**Finding the pressure that gives AlAgO2 (P6_3/mmc) the wanted lattice parameter c**

The aim here is to find the pressure at which AlAgO2 (P6_3/mmc) has a lattice parameter c of 12.275 Å, within 0.007 Å. The calculations use PET-OMat-S in UPET. We only have calculations at 0, 2, 4 and 8 GPa, so those are the settings to choose from.

We start at 2 GPa, which gives 12.312 Å. The value so far is too high. Since pressure usually shortens the lattice parameters, the next setting to try is 4 GPa, which gives 12.274 Å. It is within the tolerance, so the search is done after two runs.